## Searching over biaxial strain in the (010) plane for a target volume per atom in NbMo3S8 (Imm2)

The aim here is to find the biaxial strain in the (010) plane that gives NbMo3S8 (Imm2) a volume per atom of 18.070 Å³, within 0.040 Å³. I ran the calculations with GFN1-xTB in tblite. The settings are limited to 0, +0.8, +1.6 and +2.4 %, so any run has to use one of them.

I began with a run at 0 % and got 17.320 Å³. The current value is too low. Stretching a crystal usually gives it more volume, so I chose +1.6 % as the next setting. It gave 17.805 Å³. A straight line through the last two runs reaches the target at about +2.47 %. The nearest setting available is +2.4 %, and it gave 18.046 Å³. So +2.4 % is the setting I was looking for: it gives 18.046 Å³. The search ended after three runs.